A worked search: the electron affinity of films that contain aluminium

Which of 10 films that contain aluminium had an electron affinity of 3.28 eV, within 0.09 eV? To find out, we calculated the electron affinity of one candidate at a time, using PBEsol in VASP.

The mean nearest-neighbour distance of each candidate was already known from earlier calculations. We listed these values in the table below.

\begin{tabular}{lrrr}
\hline
candidate & crystal structure & film & mean nearest-neighbour distance (Å) \\
\hline
ScAl3O6(100) & – & 12 Å, Sc at the surface & 1.80 \\
AlGa4P5(100) & I-4m2 & 5.8 Å & 2.34 \\
Sc2Al3N5(001) & – & 10 Å, Sc at the surface & 2.02 \\
Al4GaSb2As3(11-20) & R3m & 4.2 Å & 2.47 \\
Al2PN(11-20) & R3m & 8.6 Å & 1.98 \\
Sc3AlN4(100) & I4/mmm & 8.8 Å & 2.10 \\
AlGa2InP4(010) & Cm & 3.9 Å & 2.31 \\
AlGa2SbP2(11-20) & P3m1 & 4.0 Å & 2.35 \\
AlBN2(11-20) & R3m & 5.7 Å & 1.55 \\
Al2GaIn2As5(11-20) & R3m & 8.3 Å & 2.49 \\
\hline
\end{tabular}

Among films that contain aluminium, a larger mean nearest-neighbour distance had mostly gone together with a larger electron affinity in earlier results. This pattern helped us decide which candidate to try.

The search started with AlGa2InP4(010). The calculation gave 3.84 eV.

Too high. We moved to a crystal with a smaller mean nearest-neighbour distance and chose Sc3AlN4(100), at 2.10 Å. Its result was 3.24 eV.

That was close enough, and we had found the crystal we were after.